Screening sheets that contain germanium by minimum direct gap

The aim is to identify, among 10 sheets that contain germanium, a crystal with a minimum direct gap of 2.087 eV within 0.070 eV, calculating the minimum direct gap of one candidate after another with PBE in the unnamed code.

The following table gives, for each candidate, the mean nearest-neighbour distance obtained in earlier calculations.

```
candidate    mean nearest-neighbour distance (Å)
Ge3SnSe2S2                                 2.505
Ge5SnO6                                    2.010
GaGe2SbS5                                  2.616
HfTiSiGeTe8                                2.713
ZnGe2O3                                    2.053
ScGeSbTe4                                  2.908
GeSnSe3S                                   2.570
YGe2SbS5                                   2.694
InGeBiTe4                                  2.995
Ge2BiSbS5                                  2.718
```

Earlier results for sheets that contain germanium point to a tendency for the minimum direct gap to be smaller when the mean nearest-neighbour distance is larger, and the search makes use of this.

First to be calculated is HfTiSiGeTe8, which comes out at 0.576 eV. As the result is too low, the search moves to a smaller mean nearest-neighbour distance and takes ZnGe2O3 (2.053 Å), which comes out at 2.088 eV. With this the result falls inside the tolerance, which identifies the crystal that was looked for.